Finding the biaxial strain in its plane that gives ZrHf2S6 (single layer) a chosen electron affinity

The target is an electron affinity of 5.29 eV for ZrHf2S6 (single layer). A deviation of up to 0.01 eV is acceptable. We change the biaxial strain in its plane and calculate with PBE in CP2K 2026.2. Keep in mind how the structures were prepared. They were relaxed earlier with PBEsol. Keep in mind that only a few settings are available. They are -0.75, 0, +0.75 and +1.5 %.

At +0.75 %, the first calculation yields 5.22 eV. The value falls short of the target. To learn which way to go, we need another point. At −0.75 % we obtain 5.29 eV. This value lies within the tolerance. The search ends after two runs.